# Finding the biaxial strain in the (0001) plane that gives Sn3Te2Se (P-3m1) a desired maximum zone-centre phonon frequency without LO shift

Calculations with PBEsol in the unnamed plane-wave code are used to determine the biaxial strain in the (0001) plane at which Sn3Te2Se (P-3m1) reaches a maximum zone-centre phonon frequency without LO shift of 139.22 cm⁻¹, allowing a deviation of 0.40 cm⁻¹. Calculations are available only at -1.2, 0, +1.2 and +2.4 %, so the answer can be given only in terms of these settings.

The first setting tried is 0 %, which gives 142.35 cm⁻¹.

This is too high, and a single run does not show in which direction the setting should move, so a second run is made at +1.2 %, giving 139.46 cm⁻¹. With this value inside the tolerance, the search is complete, having taken two runs in total.